At which pressure does the lattice parameter c of Ge6TeSe5 (C2/m) reach 8.222 Å, to within 0.010 Å? Calculations with PET-OMat-S in UPET 0.3.1 answer the question. The available runs cover 0, 0.5, 1 and 2 GPa and nothing in between.

A first run at 2 GPa returns 8.136 Å. The value so far is too low. Since pressure usually shortens the lattice parameters, the next setting to try is 0.5 GPa, which gives 8.279 Å.

Drawing a straight line through the last two points puts the target near 1.10 GPa. The closest setting we can use is 1 GPa, and it yields 8.225 Å. This lies close enough to the target to end the search.